This section describes a search for the biaxial strain in its plane at which the calculated film height of TiSnTeSe2S (single layer) equals 3.65 Å within 0.01 Å. All runs used PBE as implemented in VASP. Runs are available at 0, +0.5, +1 and +2 % and at no other settings.

A calculation at 0 % gives a value of 3.67 Å. Since the first run was made at an extreme setting and the value obtained was too high, the remaining settings all lie on one side. Of these, +0.5 % is the next, and it gives 3.65 Å. This lies within the tolerance, and the search ends here.